The question addressed here is at which strain along [0001] under uniaxial stress the mean nearest-neighbour distance of NbMo7N8 (P3m1) reaches 2.159 Å, within 0.001 Å, and calculations with VASP at the PBE level are used to answer it. In practice this question can only be addressed at -3, -2, -1 and 0 %, since these are the only settings at which runs are possible.

A calculation at 0 % provides the starting value of 2.164 Å. The result so far was too high, and since stretching a crystal usually moves its atoms apart, the next run used -2 %, which gave 2.155 Å. The last two results, joined by a straight line, point to a setting of about -1.1 %. The nearest one, -1 %, gives 2.159 Å. This value is within the tolerance of the target, so no further runs were needed, and the search was complete after three runs.